We search 10 crystals that contain phosphorus for a band gap of 7.04 eV, within 0.06 eV. Candidates are calculated one by one with r2SCAN in VASP. The mean atomic mass of every candidate is known in advance. It is listed below.

| candidate | mean atomic mass (u) |
|---|---|
| Cs4ZnAsP (R3m) | 100.42 |
| Cs2CuPBr6 (P4/mmm) | 83.98 |
| Ga2InSb2P (I-4m2) | 88.13 |
| Ag3PS4 (I-42m) | 60.35 |
| HfTiPC (P3m1) | 67.34 |
| Ca2Mg4Bi3P (P3m1) | 83.53 |
| CsZn4P3 (P4/mmm) | 60.92 |
| Al3In2Sb2P3 (Cm) | 64.70 |
| SiP2O7 (P6_3/m) | 20.20 |
| Ta3Nb3As5P (Cm) | 102.26 |

For crystals that contain phosphorus, earlier results show that a higher mean atomic mass mostly goes with a smaller band gap. This guides the choice.

Cs2CuPBr6 is tried first. Its band gap is 0.00 eV.

This lies below the target. We move to a lower mean atomic mass and pick SiP2O7 (20.20 u). It gives 7.02 eV.

This crystal fits. No further candidate is needed.